### Searching crystals of three elements for a target longitudinal speed of sound

Target: a longitudinal speed of sound of 6.0 km/s ± 0.2 km/s, among 12 crystals of three elements. Each longitudinal speed of sound is calculated individually with PET-OMAD-S in UPET.

Known values of the mean atomic mass for the candidates:

```
candidate              mean atomic mass (u)
TaVN2 (P-6m2)                         64.98
ZnWO4 (P2/c)                          52.20
GaAlSb2 (Ima2)                        85.06
ZrSiO4 (Cmmm)                         30.55
CsLiSe (P4/nmm)                       72.94
InNiSb (half-Heusler)                 98.42
Al2AsP (Cm)                           39.96
RbKTe (half-Heusler)                  84.06
Sn2SbCl (P-6m2)                       98.66
Zr2TaB6 (R-3m)                        47.58
Sc4AgRh3 (Im-3m)                      74.55
Hf3TiC4 (Pmmm)                        78.92
```

In earlier results for crystals of three elements, the longitudinal speed of sound is mostly lower where the mean atomic mass is higher. The search relies on this within these crystals.

For Zr2TaB6, the first candidate, the calculated longitudinal speed of sound is 7.8 km/s.

The result is above the target. We move to a higher mean atomic mass and try TaVN2 (64.98 u), which gives 7.3 km/s.

Since the value is too high, we choose Hf3TiC4, whose mean atomic mass is higher at 78.92 u. The result is 6.3 km/s.

A linear estimate from the last two results points to a mean atomic mass near 83.10 u. The closest remaining candidate is RbKTe, at 84.06 u, with a result of 2.6 km/s.

Status: no hit. The results collected so far and the search rule narrow the mean atomic mass of the wanted crystal to between 78.92 u and 84.06 u. None of the candidates not yet run lies inside this window. The closest value was 6.3 km/s, for Hf3TiC4.